A sequence of runs with PBE in VASP is carried out to identify the pressure at which the mean nearest-neighbour distance of ZnIn2SnO6 (P-6m2) equals 2.038 Å within 0.004 Å. The settings considered here are restricted to 0, 5, 10 and 15 GPa.

The search is begun at 0 GPa, where 2.069 Å is found. It is known that pressure usually brings the atoms closer together. With the current value too high, the calculation was therefore repeated at 5 GPa, which yielded 2.046 Å. Although the value moved toward the target, it did not reach it, and the search is continued at 15 GPa, which gives 2.010 Å. As 5 GPa and 15 GPa give values on either side of the target, the setting 10 GPa between them is examined, yielding 2.027 Å. The search therefore ends without a suitable setting. Although 2.038 Å is bracketed by the results for 5 GPa and 10 GPa, neither is close enough. 5 GPa comes nearest, giving 2.046 Å. By linear interpolation, the target would be reached at about 7.1 GPa.